## A target ionisation energy among films that contain carbon

Among 9 films that contain carbon, one with an ionisation energy of 5.5 eV is sought, within 0.1 eV. The ionisation energy comes from r2SCAN runs in the unnamed plane-wave code, one candidate after the other.

From earlier calculations, the mean nearest-neighbour distance is known for every candidate:

```
candidate           crystal structure                    film  mean nearest-neighbour distance (Å)
Al8SiSnC4(11-20)                    –  7 Å, Sn at the surface                                2.042
KSrCO3F(11-20)                  P-6m2                   5.2 Å                                1.826
WMoSi2C4(11-20)                  P3m1                   4.6 Å                                1.871
Zr2TaSiC4(11-20)                 P3m1                   6.8 Å                                1.995
Si3Ge3Sn2C2(11-20)                R3m                   3.7 Å                                2.094
K4HfCS6(010)                     Imm2                   5.7 Å                                2.381
ZrHfC2(10-10)                    R-3m                   3.8 Å                                2.162
Si3Ge2SnC2(11-20)                P3m1                   9.1 Å                                2.019
ScIn3C3(11-20)                  P-6m2                   5.7 Å                                2.147
```

Earlier results for films that contain carbon show that those with a larger mean nearest-neighbour distance mostly have a lower ionisation energy. This guides the choice of candidate.

The first candidate is ScIn3C3(11-20), with an ionisation energy of 4.5 eV.

The last result is too low. A smaller mean nearest-neighbour distance points to WMoSi2C4(11-20) (1.871 Å), which gives 4.9 eV.

That is too low, so the next candidate has a smaller mean nearest-neighbour distance: KSrCO3F(11-20), at 1.826 Å. It gives 5.5 eV.

That matches 5.5 eV within the tolerance. The search stops after three runs.